## The ionisation energy as a criterion for choosing among films that contain phosphorus

There are 8 films that contain phosphorus to choose from. We look for one with an ionisation energy of 3.8 eV, within 0.1 eV, calculating one candidate at a time with optB88-vdW in CP2K 2026.2. A separate relaxation with PBE supplied the crystal structures.

For each candidate, the band gap is already known from previous calculations. The table below shows these values.

| candidate | crystal structure | film | band gap (eV) |
|---|---|---|---|
| K3GaP2(110) | C2/c | 21.8 Å | 1.0 |
| Sr2ZnCdP2F2(100) | – | 8 Å, Cd at the surface | 0.4 |
| B2PN(11-20) | R3m | 7.3 Å | 0.4 |
| Al3As2P(11-20) | P3m1 | 8.0 Å | 1.4 |
| SrZnPF(100) | – | 8 Å, Zn at the surface | 1.2 |
| B6P(0001) | R-3m | 7.9 Å | 1.2 |
| Ga2PN(11-20) | R3m | 7.1 Å | 0.9 |
| Sr2MgZnP2F2(100) | – | 8 Å, Mg at the surface | 0.7 |

Earlier results for films that contain phosphorus show that those with a larger band gap mostly have a higher ionisation energy. This trend guides the choice of the next candidate.

Starting with Al3As2P(11-20), we obtain 5.7 eV. Too high a result points to a crystal with a smaller band gap. The choice is Ga2PN(11-20), with 0.9 eV. It yields 5.5 eV. Since the value is too high, the next candidate should have a smaller band gap. For Sr2ZnCdP2F2(100) (0.4 eV), the result is 3.7 eV. With this result the target is met within the tolerance. This crystal is the answer, and the search took three runs.